Exercise: setting the band gap of BeTe (wurtzite) by changing the biaxial strain in the (0001) plane

In this exercise, we look for the biaxial strain in the (0001) plane at which BeTe (wurtzite) has a band gap of 1.841 eV, to within 0.020 eV. The calculations use PBE in VASP 6.6.1. The settings you can choose from are -3.6, -2.4, -1.2 and 0 %, and nothing in between can be run.

At 0 %, the first calculation gives 2.231 eV.

Our first run sat at the end of the range of settings, and its value came out too high. Only settings on one side remain, so we try -1.2 % next, which gives 2.208 eV.

This is an improvement, but not yet enough, so we continue to -3.6 % and get 1.845 eV.

That meets the target of 1.841 eV within the tolerance, and the search ends.